CdTe (zinc blende): finding the share of Cd replaced by Hg that gives a chosen volume per atom

We seek the share of Cd replaced by Hg at which the volume per atom of CdTe (zinc blende) comes to 36.376 Å³, within 0.030 Å³. Each run is a calculation with PET-OMat-S in UPET. Calculations can be run only at the settings 0, 25, 50, 75 and 100 %.

The search starts at 75 %, where the value is 36.898 Å³.
The value exceeds the target. To learn the direction, we try 100 %, which gives 37.075 Å³.
The last two runs define a straight line. It meets the target at roughly 1 %, so the next run is at 0 %. The value is 36.382 Å³.
This meets the target of 36.376 Å³ within the tolerance. The search stops after three runs.